Using HSEsol in VASP 6.6.1, we look through 13 crystals that contain silicon one by one for a band gap of 6.5 eV, within 0.3 eV. Before these calculations, all structures had been relaxed using PBEsol.

The following table lists the candidates together with their mean atomic mass, known beforehand.

\begin{tabular}{lr}
\hline
candidate & mean atomic mass (u) \\
\hline
Mg6SiGe2 (Immm) & 35.5 \\
SiO2 (Pbcn) & 20.0 \\
SnSiO4 (Cmmm) & 35.1 \\
Mg2Cd2SiSnO8 (Imm2) & 39.2 \\
Si3PbC4 (P3m1) & 42.4 \\
CrSi2 (P6\_222) & 36.1 \\
Ca12SiGe3O4 (Pmm2) & 39.5 \\
TiSiGe2N4O2 (P1) & 30.9 \\
Si3GeC4 (P3m1) & 25.6 \\
Cd4SiSnO8 (I-4) & 51.7 \\
LaAlSi (I4\_1md) & 64.7 \\
SiGe6Sn5 (P3m1) & 88.1 \\
ScInSi2O7 (C2) & 29.8 \\
\hline
\end{tabular}

In earlier work on crystals that contain silicon, the band gap has generally been smaller where the mean atomic mass is higher, so we pick candidates with that in mind. We start with Mg6SiGe2, which gives 0.5 eV. Since the value is too low, a crystal with a lower mean atomic mass comes next. That is SiO2, at 20.0 u, and it yields 7.7 eV. From a straight line through the last two results, the mean atomic mass we want is about 22.6 u. The nearest remaining candidate is Si3GeC4 (25.6 u), giving 2.8 eV. The results gathered so far, together with the search rule, narrow the mean atomic mass of the wanted crystal to between 20.0 u and 25.6 u. As there are no untried candidates in that range, the search ends here. The closest we got was SiO2's value of 7.7 eV.